Which of the crystals of space group I4/mcm has the target density?

Using HSE06 in the unnamed code, we go through 11 crystals of space group I4/mcm one by one, looking for a density of 8.966 g/cm³ within 0.400 g/cm³. The mean atomic mass of each candidate is known beforehand and is shown below.

```
candidate,mean atomic mass (u)
Ba3GaO5,62.4
Ta2Ni,140.2
Al5Cu,33.1
Pd3Ge,98.0
Ti2Ni,51.5
Hf2Co,138.6
In2Cu,97.7
Pt3Ge,164.5
Hf2Ni,138.6
Ni2B,42.7
V2Co,53.6
```

For crystals of space group I4/mcm, earlier calculations suggest that the mean atomic mass and the density tend to rise together: a higher mean atomic mass mostly means a higher density. That guides which candidate to try. First up is Pt3Ge, with a density of 18.058 g/cm³. Being too high, this points towards a lower mean atomic mass. The candidate Ba3GaO5, with a mean atomic mass of 62.4 u, gives 6.047 g/cm³. Drawing a straight line through the last two points, the target should sit at a mean atomic mass near 87.2 u. The closest remaining candidate is In2Cu at 97.7 u, which gives 8.129 g/cm³. A linear estimate based on the last two results gives a mean atomic mass of roughly 111.9 u. Among those left, Pd3Ge is closest at 98.0 u. Its result is 10.977 g/cm³. We are closing this search with no hit. Judging by the results so far and the rule we searched by, the mean atomic mass of the wanted crystal should lie between 97.7 u and 98.0 u. None of the untried candidates has a mean atomic mass in that interval. The closest was In2Cu, with 8.129 g/cm³.